## Finding the biaxial strain in the (10-10) plane that gives NiPd (WC type) a chosen volume per atom

The question is at which biaxial strain in the (10-10) plane the volume per atom of NiPd (WC type) reaches 13.05 Å³, within 0.02 Å³. Calculations with AM05 in Quantum ESPRESSO answer it. Runs are available only at 0, +0.75, +1.5 and +2.25 %.

The search starts at 0 %. This gives 12.74 Å³. The result so far is too low. Since stretching a crystal usually gives it more volume, the next setting is +0.75 %. It gives 12.84 Å³. A straight line through the last two points crosses the target at about +2.33 %. The run at +2.25 %, the nearest setting, gives 13.05 Å³. This lies close enough to the target of 13.05 Å³. The search stops after three runs.